Calculations with PBEsol in Quantum ESPRESSO are used to identify, among 13 crystals that contain indium, a crystal with a band gap of 1.863 eV, within 0.080 eV. Candidates are taken one at a time.

For each candidate, the volume per atom has been determined in earlier calculations:

| candidate | volume per atom (Å³) |
|---|---|
| Zr3InN4 (Pm-3m) | 12.12 |
| GaIn7Sb2As6 (Pm) | 28.97 |
| GaIn2Sb2As (Imm2) | 30.19 |
| YSc2InN4 (I4/mmm) | 12.37 |
| LiInO2 (P6_3/mmc) | 13.38 |
| ScAlGaInN4 (Pm) | 12.80 |
| In2AsN (P3m1) | 21.18 |
| AlGa4InN6 (P3) | 11.82 |
| InNi2Sb (Pmn2_1) | 16.04 |
| InCuF4 (C2/m) | 14.04 |
| Al5InN6 (Cm) | 11.23 |
| AlIn2SbP2 (I-4m2) | 26.16 |
| AlIn3N4 (Pm) | 14.03 |

In selecting candidates, use was made of the observation that crystals that contain indium with a larger volume per atom mostly have a smaller band gap, according to earlier results.

1. The first candidate is Al5InN6, with a calculated band gap of 2.602 eV.
2. The value exceeds the target. The next candidate therefore has a larger volume per atom: InNi2Sb, at 16.04 Å³, which gives 0.000 eV.
3. A straight line through the last two results puts the target at a volume per atom of about 12.60 Å³. Of the remaining candidates, ScAlGaInN4 comes nearest, with 12.80 Å³, and gives 1.806 eV.

This crystal is therefore the one sought.